**What biaxial strain in the (0001) plane gives NiRu (R-3m) the wanted volume per atom**

Aim of these runs: find the biaxial strain in the (0001) plane at which the volume per atom of NiRu (R-3m) comes to 12.66 Å³ within 0.03 Å³. Method: PBE, program: VASP 6.6.1. I can only run the calculations at -1, 0, +1 and +2 %.

I start at 0 %, which gives 12.50 Å³.

The last result is too low, and stretching a crystal usually gives it more volume. I therefore chose +2 % as the next setting. Result: 12.85 Å³.

A straight line through the last two runs reaches the target at about +0.9 %. The nearest available setting is +1 %, which gives 12.67 Å³.

This is close enough to 12.66 Å³, and the search ends.